Dependence of the phonon-limited electron mobility at 300 K normal to the strained plane of ZnBeS2 (P3m1) on the biaxial strain in the (0001) plane

The question here is which biaxial strain in the (0001) plane gives ZnBeS2 (P3m1) a phonon-limited electron mobility at 300 K normal to the strained plane of 83.6 cm²/(V s), within 3.0 cm²/(V s). It is answered by a series of PBEsol calculations in Quantum ESPRESSO 7.5. The mobility also draws on other calculations: HSE06 bands from VASP, and GGA electron–phonon couplings from Quantum ESPRESSO. Calculations are available only at the settings -3, -1.5, 0, +1.5 and +3 %.

The first run, at +3 %, gives 46.0 cm²/(V s).

The result of the first run, made at an end of the range, is too low. Only settings on one side are left, and +1.5 % comes next, giving 57.5 cm²/(V s).

The last two results, joined by a straight line, point to about −1.9 %. Since the nearest available setting is −1.5 %, the next run is made there. It gives 81.5 cm²/(V s).

This meets the target of 83.6 cm²/(V s) within the tolerance, and the search concludes after three runs.